Goal: an effective electron mass of 0.9 mₑ, within 0.1 mₑ, among 9 crystals of three elements. Method: PBEsol in VASP, applied to one candidate after another. For each candidate, earlier calculations provide the band gap. These values are collected below.

```
candidate,structure,band gap (eV)
Cd4Te3S,Cm,0.34
Li2PtCl6,Fm-3m,1.49
ThZnSe3,Cmcm,0.66
BaCaO4,P2_1/c,2.77
Hf2TiO6,C222,4.29
GeCO4,Cc,4.25
Mg3Te2Se,Imm2,2.05
B3Sb2P,P3m1,0.39
ZrSn2N4,R3m,0.98
```

We know something from earlier results. In crystals of three elements, the effective electron mass is mostly larger when the band gap is larger. The search uses this. First candidate: Cd4Te3S, with an effective electron mass of 0.1 mₑ. Below the target, so we move to a larger band gap. BaCaO4 (2.77 eV) yields 0.8 mₑ. That crystal meets the target of 0.9 mₑ. The search ends after two runs.